# Strain along [001] under uniaxial stress needed for a chosen transverse strain in TiGe2O6 (C2)

At which strain along [001] under uniaxial stress does the transverse strain of TiGe2O6 (C2) reach -0.280 %, within 0.060 %? Calculations with PET-MAD-S 1.6 in UPET are used to find out. Runs can be done only at -3, -1.5, +1.5 and +3 %, and at no other settings.

We start at +3 %, which gives -0.506 %.

-1.5 % comes next, because the value is too low and a crystal that is stretched in one direction usually shrinks across it. This run gives 0.300 %.

Using a straight line through the two latest runs, the estimate is about +1.7 %. The nearest setting available is +1.5 %. Result: -0.274 %.

That is within tolerance of the target, so the search stops here after three runs.